The goal here is to find, among 11 crystals that contain tungsten, a crystal with a transverse speed of sound of 2.59 km/s, within 0.04 km/s. Each candidate is calculated separately with PET-MAD-S 1.6 in UPET. We start from the volume per atom of each candidate, which earlier calculations have already provided:

| candidate | volume per atom (Å³) |
|---|---|
| ZrAg2WO6 (R-3) | 12.3 |
| W2MoN3 (Cm) | 10.1 |
| HfRuWC (P-6m2) | 13.8 |
| ZrWMo2N4 (P2/m) | 10.6 |
| TiTaW2 (Pmmm) | 16.5 |
| VWCS (R3m) | 12.5 |
| RuWO4 (P-42_1m) | 10.9 |
| TaW2CN2 (P-6m2) | 10.5 |
| Nb3W5 (Im-3m) | 16.7 |
| TaW2Mo2 (Cm) | 16.2 |
| WN (wurtzite) | 11.8 |

Among crystals that contain tungsten, earlier results suggest that the transverse speed of sound is mostly lower when the volume per atom is larger. The search makes use of this trend.

The search starts with HfRuWC, which gives 2.73 km/s.

That is too high. Moving to a larger volume per atom, we take TaW2Mo2, whose volume per atom is 16.2 Å³. Its result is 2.57 km/s.

This result meets the tolerance, so this crystal is the one we wanted.